**Effect of pressure on the volume per atom of K3NaS2O8 (P-3m1), with a target value in view**

Question: what pressure gives K3NaS2O8 (P-3m1) a volume per atom of 14.211 Å³, within 0.100 Å³? The runs below use PBE as implemented in SIESTA 5.4.2. Runs are available at 0, 2.5, 5, 7.5 and 10 GPa and at no other settings.

At 0 GPa, the result is 15.088 Å³. My current result is too high, and pressure lowers the volume per atom. I therefore chose 5 GPa and obtained 13.556 Å³. Fitting a straight line to the last two runs, I expect the target near 2.9 GPa. The run at 2.5 GPa, the nearest option, gives 14.194 Å³. This result lies within the tolerance of the target, and I stop after three runs.